Calculations with PBE in VASP were performed for one candidate at a time, to identify which of 14 crystals of space group P4mm has a density of 5.67 g/cm³ within 0.30 g/cm³.

The candidates and their known values of mean atomic mass are given in the table below.

<table>
<tr><th>candidate</th><th>mean atomic mass (u)</th></tr>
<tr><td>CoPdRu2Si8</td><td>49.3</td></tr>
<tr><td>CuPtIrRu</td><td>138.0</td></tr>
<tr><td>NaNbAl2O6</td><td>26.6</td></tr>
<tr><td>Li2Be2SiS</td><td>15.3</td></tr>
<tr><td>Hf2Ge2PI</td><td>110.0</td></tr>
<tr><td>NaNbSb2O6</td><td>45.5</td></tr>
<tr><td>Al3NiPtIr</td><td>87.8</td></tr>
<tr><td>Fe4SbP</td><td>62.7</td></tr>
<tr><td>AlGaCoRu</td><td>64.2</td></tr>
<tr><td>SrNbRu2Si2</td><td>73.1</td></tr>
<tr><td>In4Bi3Sb</td><td>151.0</td></tr>
<tr><td>SrHf2PbO6</td><td>74.8</td></tr>
<tr><td>AlNiAgPt</td><td>97.2</td></tr>
<tr><td>CoNiRu2Si8</td><td>45.4</td></tr>
</table>

Earlier results for crystals of space group P4mm show that those with a higher mean atomic mass mostly have a higher density. This trend guided the choice of candidates. The first candidate is CuPtIrRu, with a density of 16.33 g/cm³. To lower the result, a candidate with a lower mean atomic mass was selected: NaNbAl2O6, with 26.6 u. It gives 3.45 g/cm³. A straight line through the last two results puts the target at a mean atomic mass of about 45.8 u. Of the remaining candidates, NaNbSb2O6 (45.5 u) comes nearest and gives 5.07 g/cm³. The linear estimate from the last two results is a mean atomic mass of about 52.5 u. The closest remaining candidate is CoPdRu2Si8, with 49.3 u, and it yields 5.54 g/cm³. With this result within the tolerance, the search is complete. It required four runs.